Which of the crystals that contain chromium has the wanted formation energy

Among 13 crystals that contain chromium, we look for one with a formation energy of -0.19 eV/atom, within 0.03 eV/atom. Each candidate is calculated in turn with rev-vdW-DF2 in VASP.

Known from earlier work, the mean nearest-neighbour distance of each candidate is shown below.

| candidate | mean nearest-neighbour distance (Å) |
|---|---|
| Cr2SeBr2O (Pmm2) | 2.315 |
| VCrTe4 (P-6m2) | 2.666 |
| CrSiSe3 (R-3) | 2.355 |
| Cr2AsIBr2 (Pmm2) | 2.534 |
| MnCrP2S6 (C2) | 2.151 |
| CrS2 (Fd-3m) | 2.339 |
| VCrSe2S2 (P3m1) | 2.364 |
| CrSBr (Pmmn) | 2.422 |
| NbCrSe2S2 (P3m1) | 2.435 |
| CrCuTe2 (P-4m2) | 2.634 |
| TaCrTe4 (P2/m) | 2.726 |
| CrSbS3 (P3m1) | 2.414 |
| CrSbCl (P3m1) | 2.571 |

Earlier results for crystals that contain chromium show that those with a larger mean nearest-neighbour distance mostly have a higher formation energy. This guides the choice among the candidates.

The first candidate is CrSBr, with a formation energy of -0.90 eV/atom.

To raise the result, we choose VCrTe4, whose mean nearest-neighbour distance of 2.666 Å is larger. The calculation gives -0.18 eV/atom.

This crystal is therefore the one sought, and the search ends after two runs.